We're looking among 11 crystals that contain tin for one with a volume per atom of 9.317 Å³, give or take 0.600 Å³. Each candidate is calculated with MACE-MPA-0 in MACE 0.3.16, one after the other. The mean atomic mass of every candidate is known in advance, so here it is.

| candidate | structure | mean atomic mass (u) |
|---|---|---|
| Ni2Cu3AgSn2 | Amm2 | 81.7 |
| Mg2SnPBr3 | P4/mmm | 62.6 |
| BaSnO3 | R-3 | 60.8 |
| Mg3Sn3Se2S4 | P2/c | 59.6 |
| Cd2SnO4 | Pbam | 58.2 |
| SiSn2 | P3m1 | 88.5 |
| HfTi2SnO8 | P3m1 | 43.4 |
| Mg3ZnSn2O8 | Pm | 36.0 |
| Si2SnCO8 | Cmmm | 26.2 |
| VGeSnC | P3m1 | 63.6 |
| GeSnO4 | P321 | 42.6 |

We can lean on what is known for crystals that contain tin. There, those with a higher mean atomic mass have mostly shown a larger volume per atom, and this guides the choice.

So we try Mg2SnPBr3 first, and the volume per atom is 26.163 Å³. Too high. We go to a lower mean atomic mass and take Si2SnCO8, whose mean atomic mass is 26.2 u. That gives 9.380 Å³. That is within the tolerance, so this crystal is the one we were looking for, found after two runs.